Tuning the density of WSiGe (I4mm) by biaxial strain in the (001) plane

For WSiGe (I4mm) we search for the biaxial strain in the (001) plane that gives a density of 10.94 g/cm³ within 0.03 g/cm³. Each run is a PBEsol calculation in CP2K. The setup allows runs at -3, -2, -1 and 0 % and at nothing in between.

At -1 % the result is 11.09 g/cm³.

Our last value was too high, and since stretching a crystal usually lowers its density, we know where to look next. The run at 0 % gives 10.92 g/cm³. That is close enough to 10.94 g/cm³ to count, so the search ends after two runs.